I wanted one of 8 crystals of three elements with an effective hole mass of 0.58 mₑ, within 0.06 mₑ. The candidates were calculated one by one with revTPSS in VASP 6.6.1. Earlier calculations give the following minimum direct gap for the candidates:

| candidate | structure | minimum direct gap (eV) |
|---|---|---|
| NaLiS2 | P6_3/mmc | 1.1 |
| GaAlSb2 | R3m | 0.6 |
| TiSi3O8 | P2/m | 1.2 |
| LiTaO3 | R-3 | 4.5 |
| ZrCdN2 | R-3m | 2.2 |
| Al5As4P | R3m | 2.3 |
| Mg3SO2 | P-3m1 | 0.5 |
| SnPb4Te5 | I4/mmm | 0.5 |

Looking at earlier results for crystals of three elements, those with a larger minimum direct gap tend to have a larger effective hole mass. I used that to pick candidates.

First up: LiTaO3, with an effective hole mass of 1.64 mₑ.

That's too high, so next is a crystal with a smaller minimum direct gap: ZrCdN2, at 2.2 eV. It gives 0.61 mₑ.

This crystal fits 0.58 mₑ, which means the search is over after two runs.